Which of the 15 crystals that contain indium has a minimum optical phonon frequency of 15.0 cm⁻¹, to within 3.0 cm⁻¹? Calculations with MACE-MPA-0 in MACE answer this, taking one candidate at a time.

Earlier calculations give the following values of bulk modulus for the candidates.

```
candidate,bulk modulus (GPa)
YInCu2O4 (P-3m1),113
Al5InSbN5 (P3m1),107
La2LuInO6 (R3),121
Al3Ga2InP6 (P31m),86
InCdSbS (R3m),43
Sc2GaInO6 (Cm),121
Li3InMo2As2O14 (P-1),67
InPd2Sb (Pmma),83
Zr4Hf3In (Pmm2),98
Sc2GaIn2N5 (R3m),174
GaIn4As4P (I-4m2),57
InCu3O2 (P2),55
Sc3InO6 (Cm),143
ScAlIn2N4 (I-4),126
In4NiCu (I422),68
```

The choice is guided by earlier results for crystals that contain indium, in which a higher bulk modulus was mostly accompanied by a higher minimum optical phonon frequency.

1. The first run, on YInCu2O4, yields 41.1 cm⁻¹.
2. Too high. Next: InPd2Sb, with a lower bulk modulus (83 GPa). Result: 14.9 cm⁻¹.

This is the crystal sought. The search is complete after two runs.